Among 16 crystals of space group P-6m2, a crystal with a longitudinal speed of sound of 6.015 km/s within 0.200 km/s is sought. The longitudinal speed of sound is obtained for one candidate after another from PBEsol calculations in the unnamed plane-wave code.

Each candidate is listed below together with its known mean atomic mass.

```
candidate  mean atomic mass (u)
In2Ni3Pd                     85
VWN2                         66
Sc3AlN4                      27
NbMo3N4                      55
Ta2NbCN2                     82
Y2GaInO6                     46
HfTiGe2                      93
Al2CuAg                      56
Ta2WN3                       98
Ta3WN4                       98
ZrNb2MoN4                    54
TiAgPt2                     136
RuMoGe                       90
VRuGe                        75
Hf4BiAsP2                   132
Nb2WCN2                      68
```

For crystals of space group P-6m2, earlier results indicate that the longitudinal speed of sound is mostly lower where the mean atomic mass is higher. This trend is used to select the next candidate.

1. A first calculation, for HfTiGe2, gives 4.794 km/s.
2. To raise the result, the next crystal has a lower mean atomic mass: Nb2WCN2, at 68 u. Its calculation gives 7.587 km/s.
3. The linear estimate based on the last two results corresponds to a mean atomic mass of approximately 82 u. The next candidate is therefore Ta2NbCN2, with 82 u, which gives 7.027 km/s.
4. To lower the result, the next crystal has a higher mean atomic mass: RuMoGe, at 90 u. Its calculation gives 6.121 km/s.

The search is therefore complete, with this crystal as the result after four runs.